## Which of the crystals of space group I-4 that contain nitrogen has the wanted maximum zone-centre phonon frequency without LO shift

Goal: which of 11 crystals of space group I-4 that contain nitrogen has a maximum zone-centre phonon frequency without LO shift of 837.1 cm⁻¹, within 8.0 cm⁻¹? Maximum zone-centre phonon frequency without LO shift calculated one candidate at a time, with PET-OMat-S in UPET 0.3.1. The table lists the bulk modulus for each candidate. These values come from earlier calculations.

| candidate | bulk modulus (GPa) |
|---|---|
| Hf5GeN8 | 108.65 |
| Zr5SiN8 | 110.85 |
| Si5PbN8 | 213.20 |
| SiGe5N8 | 193.33 |
| Mg2SiSnN4 | 140.59 |
| HfSi5N8 | 219.98 |
| Ge5SnN8 | 163.77 |
| Si4GePbN8 | 203.16 |
| ZrSi5N8 | 217.95 |
| ZnBeGe2N4 | 172.80 |
| HfSn5N8 | 99.66 |

We pick using a trend seen before in crystals of space group I-4 that contain nitrogen. Those with a higher bulk modulus mostly have a higher maximum zone-centre phonon frequency without LO shift. The trend is not assumed beyond crystals of space group I-4 that contain nitrogen. ZrSi5N8 first. Result: 938.7 cm⁻¹. The value is too high. With a lower bulk modulus of 163.77 GPa, Ge5SnN8 is next and gives 807.9 cm⁻¹. Linear estimate: bulk modulus near 175.87 GPa. Nearest remaining candidate is ZnBeGe2N4, at 172.80 GPa. Got 723.9 cm⁻¹. ZnBeGe2N4 breaks the trend. Cannot rely on bulk modulus alone. Search goes on. Under target, so higher bulk modulus next. Candidate Si5PbN8, bulk modulus 213.20 GPa. Result: 982.8 cm⁻¹. Linear estimate for bulk modulus: 190.46 GPa. SiGe5N8 is closest among those left, with 193.33 GPa. Value 841.3 cm⁻¹. This crystal is the one we wanted. Search done after five runs.